We look for the biaxial strain in the (001) plane at which the density of Cu3Ag3Sn2 (Pmm2) reaches 9.759 g/cm³ within 0.010 g/cm³, and answer this with PBEsol calculations in VASP. Calculations are possible at -2, -1, 0, +1 and +2 % and at no intermediate or further settings.

A first calculation at 0 % gives 9.667 g/cm³.

The value so far is too low. Since stretching a crystal usually lowers its density, the next run moves to −2 %, which gives 9.757 g/cm³. The value falls within the tolerance, and the search concludes here.